Finding the biaxial strain in the (0001) plane at which W2TeSe2S (P3m1) reaches a given band gap

At what biaxial strain in the (0001) plane does the band gap of W2TeSe2S (P3m1) reach 0.465 eV, within 0.030 eV? To be settled by LDA calculations in GPAW. Geometries: taken from a prior relaxation with HSE06+D3. Only -0.8, 0, +0.8 and +1.6 % can be run, and nothing else is available.

Run 1, at +0.8 %, gives 0.528 eV.

That is above the target. With only one point the direction is unclear, so a second run at 0 %, giving 0.688 eV.

Reversed direction after a step the wrong way. The run at +1.6 % gives 0.373 eV.

Search ended without a match. The target (0.465 eV) falls between the results for +0.8 % and +1.6 %, which are adjacent settings, yet both are outside tolerance. +0.8 % comes nearest with 0.528 eV. Linear interpolation puts the target at roughly +1.13 %.